Searching among crystals that contain gallium for a chosen band gap

Here 8 crystals that contain gallium are screened for a band gap of 1.6 eV, within 0.1 eV. The band gap of each candidate is computed separately with AM05 in SIESTA. The following table lists the mean atomic mass, which is known for every candidate.

| candidate | structure | mean atomic mass (u) |
|---|---|---|
| YScGaN3 | P3m1 | 41 |
| AlGaIn2N4 | I-4 | 48 |
| Al2GaIn5Sb2P6 | Pm | 70 |
| Ga2BN3 | R3 | 32 |
| GaCuS2 | I-42d | 49 |
| GaIn3AsP3 | Pmm2 | 73 |
| AlGa2P3 | I-4m2 | 43 |
| Zn3GaN | Pm-3m | 56 |

The choice of candidates rests on earlier results for crystals that contain gallium. In these, the band gap is mostly smaller where the mean atomic mass is higher.

1. The first candidate, Ga2BN3, gives 2.6 eV.
2. The result is above the target. The next candidate, AlGaIn2N4, has a higher mean atomic mass of 48 u and gives 1.1 eV.
3. Line through the last two results: mean atomic mass ≈ 43 u. Nearest candidate left is AlGa2P3 at 43 u. It gives 1.6 eV.

This crystal is therefore the one that was sought.